Runs with PBEsol in the unnamed code are used to find the biaxial strain in the (001) plane at which Al4CoNiPt2 (Amm2) reaches a density of states near the Fermi level of 0.58 states/eV per atom. A deviation of up to 0.01 states/eV per atom is accepted. Runs are possible only at 0, +1.5, +3 and +4.5 %.

A run at 0 % comes first. It gives 0.45 states/eV per atom. The first run at an extreme setting gave a value that was too low. This leaves settings on one side only. We therefore try +1.5 %. The result is 0.50 states/eV per atom. By a linear estimate, the target lies at about +3.9 %. The next run is at +4.5 %, the nearest available setting. It yields 0.58 states/eV per atom. The tolerance is met, so the search ends. It took three runs in total.